**Finding the biaxial strain in the (100) plane that gives WMoSe3S (Cm) its wanted minimum direct gap**

For WMoSe3S (Cm), we search for the biaxial strain in the (100) plane that brings the minimum direct gap to 1.020 eV, within 0.006 eV. Each run uses PBE+D3(BJ) in the unnamed plane-wave code. The available runs use -2.4, -1.6, -0.8 and 0 %, and nothing lies in between.

The search begins at 0 %, which gives 1.153 eV. The search starts at the end of the available range, but the value there is too high. As a result, every remaining candidate lies on one side, and -0.8 % comes next. It yields 1.113 eV. Drawing a straight line through the last two results, we expect the target at about -2.66 %. The closest setting we can use is -2.4 %, which yields 1.024 eV. The result falls within the tolerance, which completes the search.